Matching a required elastic constant C11 within a set of crystals of space group P4_2/mmc

The question is which of 11 crystals of space group P4_2/mmc has an elastic constant C11 of 116.77 GPa, within 4.00 GPa. The elastic constant C11 is calculated for one candidate at a time with PET-OMat-S in UPET.

The following table lists the previously calculated mean nearest-neighbour distance of each candidate.

| candidate | mean nearest-neighbour distance (Å) |
|---|---|
| PdO | 2.0498 |
| PtS | 2.3341 |
| GaAuPd2 | 2.6844 |
| PdS | 2.3436 |
| PtSe | 2.4598 |
| InAuPd2 | 2.8102 |
| PdSe | 2.4678 |
| NiS | 2.1964 |
| CuO | 1.9522 |
| MgAuPd2 | 2.7413 |
| NiSe | 2.3264 |

Earlier results for crystals of space group P4_2/mmc indicate that those with a larger mean nearest-neighbour distance mostly have a lower elastic constant C11, and the choice was guided by this.

PdO was calculated first and gives 212.92 GPa. As the result is above the target, MgAuPd2 was chosen next for its larger mean nearest-neighbour distance (2.7413 Å). This gives 118.39 GPa. This crystal meets the tolerance and is the one that was looked for.